We want the volume per atom of Mg3Sb2 (P-3m1) to come to 26.25 Å³, within 0.03 Å³, by changing the biaxial strain in the (11-20) plane. Calculations with PET-OMat-S in UPET show when it does. Keep in mind that runs can be done at -1, -0.5, 0, +0.5 and +1 % and nowhere in between.

A first run at +1 % gives 26.83 Å³. Because stretching a crystal usually gives it more volume, a value that is too high points to 0 %. That run gives 26.55 Å³.

From the last two runs, a linear estimate puts the target at about −1.07 %. At −1 %, the nearest available setting, the result is 26.26 Å³. The result is within the tolerance, so no more runs are needed. The search took three runs.

The table below lists all runs described above, in the order in which they were made.

```
strain (%),volume per atom (Å³)
1,26.83
0,26.55
-1,26.26
```